At what biaxial strain in the (110) plane does the volume per atom of CaMgFeH6 (F-43m) reach 8.26 Å³, within 0.02 Å³? We answer this with PBEsol calculations in VASP 6.6.1. Keep the available settings in mind. They are -1.5, -0.75, 0, +0.75 and +1.5 %, and nothing in between.

We start at +1.5 %. The result is 8.32 Å³.

The last value was too high. Since stretching a crystal usually gives it more volume, the right move is toward +0.75 %. The result there is 8.23 Å³.

So no setting hits the target. The target, 8.26 Å³, falls between the results for +0.75 % and +1.5 %, two neighbouring settings, but both miss by more than the tolerance. The best we have is +0.75 %, which gives 8.23 Å³. A straight line between the two results would reach the target near +1.00 %.